At which share of Ge replaced by C does Si3Ge4Sn (Cm) have a mean nearest-neighbour distance of 1.9996 Å, to within 0.0300 Å? Calculations with r2SCAN in VASP 6.6.1 are used to answer this. The available settings are 0, 25, 50, 75 and 100 %, and runs at settings in between are not possible.

A first run at 0 % comes out at 2.4266 Å.

Starting from an end setting gave a result that is too high. The search therefore proceeds in the one direction left open, to 50 %, where the result is 2.0957 Å.

Following a linear estimate from the last two results, the target lies near 65 %, so the next run is at 75 %. It gives 1.9887 Å.

That is close enough to 1.9996 Å, and the search stops after three runs.